### Which of the crystals of three elements has the wanted maximum zone-centre phonon frequency without LO shift

A maximum zone-centre phonon frequency without LO shift of 512.40 cm⁻¹, within 9.00 cm⁻¹, is sought among 13 crystals of three elements. The maximum zone-centre phonon frequency without LO shift of each candidate is obtained separately from an RPBE calculation in the unnamed plane-wave code.

Already known for all of them, the mean atomic mass is shown in the following table.

| candidate | mean atomic mass (u) |
|---|---|
| TiAlCu2 (P4/mmm) | 50.49 |
| Al2NiRu (P4/mmm) | 53.43 |
| Li8Se3O (Pm-3m) | 25.70 |
| TiAlIr2 (P4/mmm) | 114.82 |
| GaAlAs2 (P3m1) | 61.64 |
| TiAlRh2 (P4/mmm) | 70.17 |
| CrCo2Si (Heusler) | 49.49 |
| NbBC2 (P6_3mc) | 31.93 |
| Cd4SeS3 (P3m1) | 78.10 |
| FeCo2Si (Heusler) | 50.45 |
| GaAlP2 (P3m1) | 39.66 |
| VCo2Si (Heusler) | 49.22 |
| Zn4SeS3 (P3m1) | 54.58 |

Among crystals of three elements, a higher mean atomic mass has generally gone together with a lower maximum zone-centre phonon frequency without LO shift in earlier results, which helps to decide which candidate to try.

Starting with Zn4SeS3, the calculation gives 309.77 cm⁻¹. As the result is too low, the search moves to a lower mean atomic mass and takes Li8Se3O (25.70 u), which comes out at 514.86 cm⁻¹. With this the result falls inside the tolerance, which identifies the crystal that was looked for.